Locating a prescribed band gap within a set of crystals that contain aluminium

Out of 11 crystals that contain aluminium, one is sought whose band gap equals 2.794 eV within 0.100 eV. The band gap is computed candidate by candidate with PBE+D4 in VASP 6.6.1. The table below lists the volume per atom for each candidate. These values come from earlier calculations.

| candidate | structure | volume per atom (Å³) |
|---|---|---|
| MgAlInO4 | R3m | 11.284 |
| AlSb | zinc blende | 29.130 |
| Al2GaCu2 | P3m1 | 14.480 |
| AlInAs2 | P-4m2 | 25.417 |
| AlGa2P3 | P3m1 | 20.114 |
| AlIn2Sb3 | P3m1 | 32.878 |
| Li2ZnAl | F-43m | 14.479 |
| AlIn2As3 | Imm2 | 26.385 |
| LaAl2BiO6 | R32 | 10.851 |
| AlBN2 | P3m1 | 8.251 |
| Al5InN6 | P-3m1 | 8.937 |

Among crystals that contain aluminium, a larger volume per atom mostly goes with a smaller value of the band gap, according to earlier results. The search uses this relation.

1. First, AlBN2 is examined. Its band gap is 4.191 eV.
2. The value exceeds the target, so the search moves to a larger volume per atom. The next candidate, Al2GaCu2, has 14.480 Å³. It yields 0.000 eV.
3. A linear estimate based on the two most recent results suggests a volume per atom of about 10.327 Å³. The nearest remaining crystal is LaAl2BiO6, whose volume per atom is 10.851 Å³. It gives 2.731 eV.

This crystal is therefore the one sought, and the search ends.